We have been working through 16 crystals that contain zirconium to find one with a band gap of 2.69 eV, within 0.10 eV, by calculating the band gap of each candidate in turn with r2SCAN+D3(BJ) in the unnamed code.

As a starting point, the volume per atom of each candidate, obtained in earlier calculations, is given in the table below.

| candidate | structure | volume per atom (Å³) |
|---|---|---|
| ZrSi4C5 | R3m | 11.37 |
| ZrTiGe2O8 | C222 | 11.60 |
| ZrPtSi | Pnma | 16.12 |
| ZrHfSe2S2 | P3m1 | 23.95 |
| Sr2ZrPdO6 | Fm-3m | 12.89 |
| KZr2BiO6 | C2/m | 18.09 |
| ZrHf3Te5Se3 | Cm | 29.07 |
| ZrPt3S8 | P-3m1 | 19.94 |
| ZrTiZn2O6 | C2/m | 12.31 |
| ZrHfSe6 | P-1 | 23.77 |
| ZrTiSe2S4 | Pm | 20.62 |
| ZrHf3Te3Se3S2 | Cm | 26.92 |
| ZrHfSiGeO8 | Pm | 10.97 |
| ZrTe2 | R-3m | 31.22 |
| ZrHfSe4 | P2/m | 25.38 |
| Zr2HfTe2Se2S2 | C2 | 27.12 |

Since earlier work on crystals that contain zirconium found that a larger volume per atom usually accompanies a smaller band gap, the candidates were chosen with this in mind.

1. We began with Sr2ZrPdO6 and obtained a band gap of 1.77 eV.
2. The result was too low. We therefore chose a candidate with a smaller volume per atom, ZrHfSiGeO8 with 10.97 Å³, and obtained 4.50 eV.
3. A straight line through the last two results puts the target at a volume per atom of about 12.24 Å³. Of the remaining candidates, ZrTiZn2O6 comes nearest with 12.31 Å³, and it gave 2.66 eV.

This is the crystal that was sought, so the search ended here after three runs.